The task is to bring the volume per atom of Al3Ga2InN6 (P3m1) to 11.31 Å³, within 0.02 Å³, by changing the biaxial strain in the (10-10) plane. Each run is an r2SCAN calculation in the unnamed code. The choice is limited to -2.4, -1.6, -0.8 and 0 %. A run at a setting in between is not possible.

The first setting is 0 %. It gives 11.54 Å³. The last run gives a value that is too high. The next setting follows from the fact that stretching a crystal usually gives it more volume. It is -1.6 %, and it gives 11.30 Å³. That is within the tolerance, so the search stops here.